Which of the films that contain nitrogen has the ionisation energy I am after

I am searching 14 films that contain nitrogen for an ionisation energy of 3.588 eV, within 0.100 eV, calculating one candidate at a time with PBEsol in Quantum ESPRESSO. From earlier calculations I already have the mean nearest-neighbour distance of each candidate:

```
candidate       crystal structure                    film  mean nearest-neighbour distance (Å)
ScAlInN3(010)                Imm2                   6.7 Å                                 2.13
Sc2InN3(010)                 Immm                   9.1 Å                                 2.21
GaAl3N4(11-20)               P3m1                   6.3 Å                                 1.83
Hf2AgN3(11-20)               R-3m                   4.9 Å                                 2.06
KLi3Mg4N4(101)                  –  12 Å, K at the surface                                 2.14
Sc3AlInN5(010)               Imm2                   9.0 Å                                 2.15
Ga2AsN(11-20)                P3m1                   5.4 Å                                 2.04
Y2Sc3N5(110)               I4/mmm                   4.7 Å                                 2.16
Ba3GaN3(0001)              P6_3/m                  11.4 Å                                 2.23
YSc4N5(100)                  I4/m                   7.2 Å                                 2.09
Ga3InN4(010)                   Cm                   4.9 Å                                 1.91
GaInAsN(11-20)                  –  7 Å, As at the surface                                 2.15
WMoN2(11-20)                 P3m1                   5.8 Å                                 1.95
MgSnN2(11-20)                 R3m                   5.1 Å                                 2.00
```

Previous results for films that contain nitrogen link a larger mean nearest-neighbour distance with a lower ionisation energy in most cases, and I choose the next candidate with that in mind. Candidate 1 is Ga3InN4(010). Result: 5.490 eV. Above target. Next candidate: YSc4N5(100), mean nearest-neighbour distance 2.09 Å, which is larger. It gives 3.539 eV. Good enough: this crystal meets the target, and it took two runs.